The question is which of 13 crystals of space group Cc that contain oxygen has a minimum direct gap of 7.319 eV, within 0.100 eV. The minimum direct gap is calculated with HSE06@PBE in GPAW, one candidate at a time. Structures came from an earlier relaxation with PBE. The table lists the known mean atomic mass for each candidate.

```
candidate	mean atomic mass (u)
NbSbO5	42
SiO2	20
AsPO5	27
SnO2	50
BiPO5	46
YAlO3	33
BaSrIn2O5	59
HfCO4	42
GeO2	35
GeCO4	25
SiGeO4	27
GeSnO4	43
SnCO4	32
```

Among crystals of space group Cc that contain oxygen, a higher mean atomic mass mostly goes with a smaller minimum direct gap, at least in earlier results. That is a useful guide here.

I began with GeSnO4 and got a minimum direct gap of 4.440 eV. Since the result is below the target, I picked SiO2, with a lower mean atomic mass of 20 u, and got 7.362 eV. This crystal matches 7.319 eV within tolerance, which ends the search.